### Control of in-plane stress in SiC (P6_3mc) by biaxial strain in the (0001) plane

For SiC (P6_3mc), the biaxial strain in the (0001) plane is sought at which the in-plane stress equals 7.768 GPa to within 2.000 GPa. Each run uses PBE+D3 in Quantum ESPRESSO. Calculations are available only at -3, -1.5, +1.5 and +3 %.

The search begins at -3 %, with a result of -20.109 GPa.
It is known that more stretching needs more tensile stress. With the value so far too low, the search moves to +1.5 %, which yields 8.364 GPa.
This run is within the tolerance, and the search concludes after two runs.
Exactly 7.768 GPa would require about +1.41 %, as interpolation between the runs shows.